# Target mean nearest-neighbour distance in crystals that contain titanium

Which of 12 crystals that contain titanium has a mean nearest-neighbour distance of 1.9902 Å, within 0.0300 Å? We calculate the mean nearest-neighbour distance for one candidate at a time with MACE-MPA-0+D3(BJ) in MACE.

The mean atomic mass is already known for each candidate:

| candidate | mean atomic mass (u) |
|---|---|
| Sc2TiSiO7 (Cm) | 25 |
| ZrTi3S8 (Cmmm) | 41 |
| HfTi2GeO8 (Pmm2) | 40 |
| Sr2ZrTiO6 (Pmm2) | 41 |
| ZrHfTiSiSe8 (I-4) | 81 |
| SrTi2PbO6 (P4/mmm) | 49 |
| TiSn3Se5S3 (P3m1) | 75 |
| ZrHf2TiO8 (I-42m) | 52 |
| TiSi3O8 (P-3m1) | 22 |
| ZrHfTiSiO8 (I-4) | 39 |
| TiSnO3 (P4mm) | 43 |
| ZrHfTi2Se8 (Pm) | 83 |

Earlier results for crystals that contain titanium show that those with a higher mean atomic mass mostly have a larger mean nearest-neighbour distance. This guides the choice. First we calculate ZrHfTiSiSe8. The mean nearest-neighbour distance is 2.4580 Å. This is too high. So a crystal with a lower mean atomic mass is next: ZrHf2TiO8, with 52 u. It gives 1.9802 Å. The search is complete. This is the crystal it was looking for.